Pressure as a control on the minimum direct gap of GaAlP2 (P3m1)

Our target is a minimum direct gap of 1.82 eV for GaAlP2 (P3m1), within 0.01 eV. We vary the pressure and calculate each setting with PBEsol in VASP 6.6.1. Runs are available at 0, 2, 4, 6 and 8 GPa and at no other setting, so the answer must be one of these.

We start with 0 GPa and obtain 1.63 eV.

Our first choice is the setting at one end of the range, and the result is too low. Only one side is left to search. We continue with 4 GPa, which gives 1.76 eV.

We fit a straight line to the last two runs and read off about 5.8 GPa. The run at 6 GPa, nearest to that, gives 1.82 eV.

That value lies close enough to the target, 1.82 eV, and we stop after three runs.